At which pressure does the lattice parameter c of KScTi2O6 (Pmm2) come to 4.8219 Å, within 0.0100 Å? This is determined with SevenNet-l3i5 in SevenNet 0.13.0. Runs exist for 0, 5, 10 and 15 GPa and for no other setting.

The calculation at 0 GPa comes first and gives 4.9116 Å.

Because pressure usually shortens the lattice parameters, a value that is too high calls for 5 GPa. This gives 4.8275 Å. The target of 4.8219 Å is thus met within tolerance, after two runs.